**Finding a crystal with a chosen density among crystals that contain sulfur**

The question: which of 14 crystals that contain sulfur has a density of 5.542 g/cm³, within 0.200 g/cm³? The density is calculated with PBE in GPAW, one candidate at a time. We already know the mean atomic mass of every candidate. It is listed below:

```json
[
  {"candidate": "Cd3Pb3Te3Se2S (Cm)", "mean atomic mass (u)": 127.6},
  {"candidate": "MnCoS (half-Heusler)", "mean atomic mass (u)": 48.6},
  {"candidate": "KOs2S6 (Fd-3m)", "mean atomic mass (u)": 68.0},
  {"candidate": "AgAsS2 (R-3m)", "mean atomic mass (u)": 61.7},
  {"candidate": "MnGa2S4 (I-4)", "mean atomic mass (u)": 46.1},
  {"candidate": "Ta9Co2S6 (P-62m)", "mean atomic mass (u)": 114.0},
  {"candidate": "Sr2ZrVS6 (P-3m1)", "mean atomic mass (u)": 51.0},
  {"candidate": "Cd2SnS3 (I4/mmm)", "mean atomic mass (u)": 73.3},
  {"candidate": "HgSbS2 (P3m1)", "mean atomic mass (u)": 96.6},
  {"candidate": "Hg2SeS (R3m)", "mean atomic mass (u)": 128.1},
  {"candidate": "CuAg2TeS3I (Cm)", "mean atomic mass (u)": 78.7},
  {"candidate": "RbAgAu6S4 (Cm)", "mean atomic mass (u)": 125.3},
  {"candidate": "Zr2HfGeS8 (C222)", "mean atomic mass (u)": 57.5},
  {"candidate": "Sn3Te2S (P-3m1)", "mean atomic mass (u)": 107.2}
]
```

Earlier results on crystals that contain sulfur help here. Where the mean atomic mass is higher, the density is mostly higher. The next candidate is chosen on this basis. Starting with Zr2HfGeS8, we obtain 3.906 g/cm³. Too low. The next choice is CuAg2TeS3I, whose mean atomic mass is higher, at 78.7 u. Its result is 5.144 g/cm³. We are below the target. We pick a crystal with a higher mean atomic mass. That is Sn3Te2S, with 107.2 u, and it gives 5.967 g/cm³. Linear estimate from the last two results: mean atomic mass about 92.5 u. Closest remaining candidate HgSbS2 (96.6 u) gives 5.359 g/cm³. This is the crystal we were looking for. Its result matches the target, 5.542 g/cm³.